For Cu2AuI3 (P3m1), the strain along [11-20] under uniaxial stress that gives a transverse strain of -0.9 %, within 0.1 %, is sought with PBE+D4 calculations in CP2K. Available settings for runs: -2.4, -1.2, +1.2 and +2.4 %, and none in between.

At +1.2 %, the result is -0.5 %. The current value is too high. As a crystal that is stretched in one direction usually shrinks across it, the search steps to +2.4 % and obtains -0.9 %. This is within tolerance of the target, -0.9 %, and the search ends after two runs.